Here the search runs over 12 crystals that contain vanadium. The aim is a maximum zone-centre phonon frequency without LO shift of 1010 cm⁻¹, within 20 cm⁻¹, and each candidate is calculated separately with PBE in VASP.

The mean atomic mass is already known for all candidates. It is listed in the following table.

```
candidate,mean atomic mass (u)
NbVAs4 (Cm),74
V3S2 (R32),43
HfV3O8 (P-4m2),38
HfVSi2 (Cmmm),71
TaVN (P4/nmm),82
VRuSi2 (P4/mmm),52
TaV (Cmmm),116
NbV (Cmmm),72
V2MnCoAs2 (R3m),61
KV2SbO8 (R-3),33
V6NiCu (Pm-3),53
VNiPt (Imm2),102
```

The choice is guided by what earlier results show for crystals that contain vanadium: a higher mean atomic mass usually comes with a lower maximum zone-centre phonon frequency without LO shift.

1. We begin with V6NiCu and obtain 320 cm⁻¹.
2. This is too low, so the next candidate should have a lower mean atomic mass: KV2SbO8, with a mean atomic mass of 33 u. It gives 1002 cm⁻¹.

The result meets the target of 1010 cm⁻¹ within the tolerance, and this crystal is the one sought.